Find, with PET-OMat-S+D3(BJ) in UPET 0.3.1, the pressure that gives H4C8N (P-1) a lattice parameter a of 3.4997 Å within 0.0100 Å. The search is restricted to the settings 0, 1, 2 and 3 GPa.

First, at 0 GPa, the result is 3.6638 Å.

Value too high. Since pressure usually shortens the lattice parameters, next: 2 GPa, giving 3.5044 Å.

The result is close enough to 3.4997 Å, so the search is complete after two runs.